Setting the minimum direct gap of HfSi4GeN8 (R3m) by variation of biaxial strain in the (10-10) plane

Task: find the biaxial strain in the (10-10) plane at which HfSi4GeN8 (R3m) has a minimum direct gap of 3.389 eV (tolerance 0.010 eV). Calculations are run with PBE0@PBE in GPAW. The crystal structures had been relaxed beforehand with LDA. Calculations can be carried out at -3, -2, -1 and 0 % and at no other settings.

Run 1, at 0 %: 3.590 eV. Since the first run, at the outermost setting, came out too high, the search is confined to the settings on one side of it. The next run, at -2 %, gave 3.488 eV.

Further in the same direction, at -3 %, a value of 3.393 eV is found. This is within the tolerance, and the search ends.